Here the goal is a volume per atom of 22.507 Å³ for Zn2SeS (P3m1), within 0.040 Å³, and the setting to vary is biaxial strain in the (0001) plane. All runs use SevenNet-0 in SevenNet 0.13.0. The available runs are at -1, 0, +1 and +2 %, and computing at any other setting was not possible.

I began at 0 % and got 21.918 Å³. Here the physics helps: stretching a crystal usually gives it more volume. With the current value too low, the search moves to +2 %, giving 22.480 Å³. Close enough: the result is within tolerance, and two runs were needed in total.